## Finding the share of O replaced by S that gives CaIrO3 (Cmcm) the formation energy we want

At which share of O replaced by S does CaIrO3 (Cmcm) reach a formation energy of -1.4514 eV/atom, within 0.0400 eV/atom? We answer that by running PBE calculations in CP2K 2026.2. The runs are limited to 0, 16.7, 66.7, 83.3 and 100 %, with nothing in between.

First try: 100 %, which gives -0.9597 eV/atom. Too high on the first try, and that was at the end of the range, so there is nothing further in that direction. We go to 83.3 %, which comes out at -1.0520 eV/atom. A straight line through the last two runs hits the target at about 11 %. The nearest setting we can use is 16.7 %, which gives -1.4582 eV/atom. We can stop here. At 16.7 % the value is -1.4582 eV/atom, which meets the target of -1.4514 eV/atom, after three runs.